Among 11 crystals of four elements, I looked for one with a minimum direct gap of 2.62 eV, give or take 0.10 eV. Each candidate was calculated separately with PBEsol in Quantum ESPRESSO 7.5. From earlier calculations we already know the volume per atom of every candidate:

```
candidate   structure  volume per atom (Å³)
Zr2HfTiO8       P-42m                10.705
BaCuTeF        P4/nmm                22.211
ZnCdSeS          Pmm2                23.413
AlGa3In4N8        P-4                13.127
ScAlGa2O6         R-3                10.253
Al5GaP4N2          Cm                16.566
ZrHf2SiO8        Cmmm                11.246
Zn5TeSe3S        Imm2                22.715
Zr2HfPb3O9       Cmmm                14.154
Cd6TeSe3S2       P31m                27.938
Al2GaInP4        Amm2                21.529
```

Looking at earlier results for crystals of four elements, those with a larger volume per atom tend to have a smaller minimum direct gap. I used that to pick candidates.

The first calculation is for Cd6TeSe3S2. It gives 0.69 eV. Since the result is below the target, I picked a crystal with a smaller volume per atom, Al5GaP4N2 with 16.566 Å³, and got 0.21 eV. Al5GaP4N2 went in the opposite direction to what the volume per atom suggested, so the volume per atom is only a rough guide. Since the result is below the target, I picked a crystal with a smaller volume per atom, ScAlGa2O6 with 10.253 Å³, and got 3.84 eV. A straight-line fit to the last two points suggests a volume per atom of about 12.375 Å³. That makes AlGa3In4N8 (13.127 Å³) the best remaining pick, and it comes out at 0.57 eV. From the last two results, a linear estimate gives a volume per atom of about 11.325 Å³. Of the remaining crystals, ZrHf2SiO8 is nearest with 11.246 Å³. Its result is 2.63 eV. It's within the tolerance, so this is the one. Total: five runs.